### Effect of thickness of a film with (100) faces on the electron affinity of InCd2CuS4 (I-42m)

The aim is to find the thickness of a film with (100) faces at which the electron affinity of InCd2CuS4 (I-42m) reaches 4.13 eV, within 0.02 eV. This is determined by calculations with PBEsol in Quantum ESPRESSO. The admissible settings for a run are limited to 5.6, 8.5, 11.3 and 14.1 Å.

At 8.5 Å, the first run yields 4.02 eV. This value is too low, and a single run does not show which way to go. A second run is therefore made at 14.1 Å, giving 4.25 eV.

Since the target falls between the values at 8.5 Å and 14.1 Å, a run is made at 11.3 Å, which lies between these settings. It yields 4.13 eV. As this is within the tolerance of the target value, no further runs were made. The search required three runs.